## Tuning the volume per atom of Ga2TeSe (Fmmm) by biaxial strain in the (001) plane

The aim was to find the biaxial strain in the (001) plane at which the volume per atom of Ga2TeSe (Fmmm) came to 26.395 Å³, within 0.040 Å³. The runs used PBE in GPAW 26.7.0. Only a fixed set of settings was available for the simulations: -1, -0.5, 0, +0.5 and +1 %.

At -1 %, the starting point, the result was 26.194 Å³.

With the current value too low, the search drew on a basic fact: stretching a crystal usually gives it more volume. Following it, the next run was made at -0.5 % and gave 26.384 Å³.

That was close enough to 26.395 Å³, and the search ended after two runs.